We have 14 crystals of space group P4mm and want one with a density of 5.66 g/cm³, give or take 0.40 g/cm³. The density is obtained from vdW-DF-cx calculations in SIESTA 5.4.2, for one candidate after another. The mean atomic mass is already known for every candidate and is listed below.

```
candidate    mean atomic mass (u)
MgGeO2                       32.2
Ta4BrN                      136.3
HgSnS2                       95.9
Ta4CBr                      136.0
CsNbO3                       54.8
MgSn3O4                      55.6
MgSnS2                       51.8
BaCaHf2O6                    63.0
ZrTiPb2O6                    64.9
NaNbO3                       32.8
La2Al6CuAu                   70.0
Cu4Te3Se                     89.5
MgSnO2                       43.8
Zn2Cd3Sn3O8                  59.5
```

The choice is guided by what earlier results show for crystals of space group P4mm, namely that a higher mean atomic mass mostly comes with a higher density. We calculate Cu4Te3Se first and obtain 6.97 g/cm³. Too high. The next candidate, La2Al6CuAu, has a lower mean atomic mass (70.0 u) and gives 5.77 g/cm³. This result is within the tolerance of the target value, so the search stops, having needed two runs.